Searching films that contain oxygen for a target ionisation energy

This search targets an ionisation energy of 6.92 eV (within 0.10 eV) among 15 films that contain oxygen. I calculate candidates one by one with PBE in Quantum ESPRESSO. From earlier calculations, I have the following values of mean nearest-neighbour distance for the candidates.

```
candidate       crystal structure                   film  mean nearest-neighbour distance (Å)
Ti3S2O4(001)                    –  7 Å, S at the surface                                 2.02
BaO2(001)                  I4/mmm                 10.4 Å                                 1.91
SiO2(001)                  rutile                  8.1 Å                                 1.70
MgO(110)                rock salt                 15.0 Å                                 2.08
In2Si2O7(110)                C2/m                 10.5 Å                                 1.73
BaSrZr2O6(100)              I-42m                  8.8 Å                                 2.15
HfGeN2O(010)                   Cc                 12.5 Å                                 1.83
GeO2(100)                    Pbcn                  8.8 Å                                 1.85
CaZrO3(100)                  Pnma                  8.7 Å                                 2.09
MgTi2O5(001)                 Cmcm                  5.1 Å                                 1.82
Ag2O(111)                   Pn-3m                 11.1 Å                                 2.09
Sr2ZrTiO6(100)               I4/m                  5.7 Å                                 2.02
LiTaO3(11-20)                 R3c                 10.4 Å                                 1.91
LaSO(110)                    Cmce                  5.4 Å                                 2.17
LaTaO4(010)                Cmc2_1                 22.5 Å                                 2.04
```

Among films that contain oxygen, a larger mean nearest-neighbour distance has mostly gone with a lower ionisation energy in earlier results, and I rely on this to choose among the candidates. A first calculation for MgO(110) yields 4.66 eV. The result falls short of the target. I therefore choose MgTi2O5(001), whose mean nearest-neighbour distance is smaller at 1.82 Å, and obtain 6.02 eV. The value lies below the target, so I select SiO2(001), with a smaller mean nearest-neighbour distance of 1.70 Å. I find 6.82 eV. The value agrees with 6.92 eV within the tolerance, so this crystal is the answer to the search.